Calculations with HSE06 in VASP 6.6.1 are carried out at several settings of share of S replaced by Te in order to determine where the formation energy of CuInS2 (I-42d) reaches −0.5443 eV/atom, within 0.0100 eV/atom. Runs can be carried out at 0, 25, 50, 75 and 100 % only.

Starting at 75 %, the value obtained is −0.4581 eV/atom. The result lies above the target. To establish which way the value moves, a further run is made at 50 %. It yields −0.5012 eV/atom. A straight line through the last two runs reaches the target at about 25 %. The nearest available setting is 25 %, which gives −0.5476 eV/atom. This value agrees with the target of −0.5443 eV/atom within the tolerance, so no further run is required.